We look among 12 crystals of three elements for one with an elastic constant C11 of 541 GPa, to within 10 GPa. Each candidate is calculated separately with PET-OMAD-S in UPET.

Previous calculations provide the volume per atom for every candidate:

| candidate | structure | volume per atom (Å³) |
|---|---|---|
| Ge4Te3Se | R3m | 25.5 |
| Hf3NbB8 | P6/mmm | 9.6 |
| Si7PbC8 | R3m | 11.2 |
| Cd7Se2S5 | I-4m2 | 25.7 |
| LuMg6Sc | P-6m2 | 22.9 |
| Lu2ZnS4 | spinel | 21.8 |
| TaInNi2 | Heusler | 14.2 |
| Ba2PI | R-3m | 39.0 |
| Ga2AsN | P-4m2 | 16.4 |
| Hf2SiC | P4/mmm | 15.5 |
| Si5GeC4 | P3m1 | 12.4 |
| Ta3SiB2 | P-3m1 | 13.5 |

We rely on a trend seen earlier for crystals of three elements: where the volume per atom is larger, the elastic constant C11 is mostly lower. This helps decide which candidate comes next.

1. We start with Ta3SiB2. It gives 296 GPa.
2. To bring the value up toward the target, we try a smaller volume per atom. Hf3NbB8, at 9.6 Å³, gives 538 GPa.

That result is within the tolerance, so this crystal is the one sought.